The task is to determine at which biaxial strain in the (0001) plane the effective hole mass of ZrSiC2 (P6_3mc) comes to 0.584 mₑ within 0.010 mₑ. Each run is a PBE calculation in VASP. The calculations were done on structures relaxed beforehand with a separate method, PBEsol. The setting cannot be varied freely here, because results can be obtained at -2.4, -1.2, 0, +1.2 and +2.4 % and at no other values.

At -1.2 %, the starting point, the result is 0.619 mₑ.

That lies too high, but with only one result we cannot yet tell which way to move. A second run at 0 % gives 0.681 mₑ.

The straight line through the two latest runs meets the target at about -1.9 %. Taking the nearest available setting, -2.4 %, we find 0.581 mₑ.

The result is within the tolerance of the target, so we stop here, having made three runs.